Biaxial strain in the (001) plane and the minimum direct gap of Si5GeN8 (Pm)

Target: a minimum direct gap of 4.137 eV ± 0.009 eV for Si5GeN8 (Pm), by adjusting the biaxial strain in the (001) plane. Calculations: PBE, Quantum ESPRESSO 7.5. Only the settings -1.5, -0.75, 0, +0.75 and +1.5 % are available for runs.

At 0 %, the calculation gives 4.073 eV. This falls short of the target. A run at +1.5 % is needed to see which way to go, and it yields 3.932 eV. A straight line through the two latest runs hits the target near −0.68 %, so the next run is at −0.75 %. It gives 4.117 eV. The direction was right, the step too short. At −1.5 %, further on, the result is 4.140 eV. With this result inside the tolerance, the search is complete. Exactly 4.137 eV would need about −1.402 %, interpolated from the runs.